**Tuning the minimum direct gap of MgZnPI (P3m1) through the pressure**

At which pressure does the minimum direct gap of MgZnPI (P3m1) reach 0.951 eV, within 0.020 eV? Calculations with PBEsol in VASP should answer this. Only a fixed set of settings can be run here: 0, 2, 4 and 8 GPa.

We start at 2 GPa and get 0.843 eV. That is too low. One run alone does not tell which way to go, so the next is at 4 GPa. It gives 0.941 eV. This meets the target, and we stop.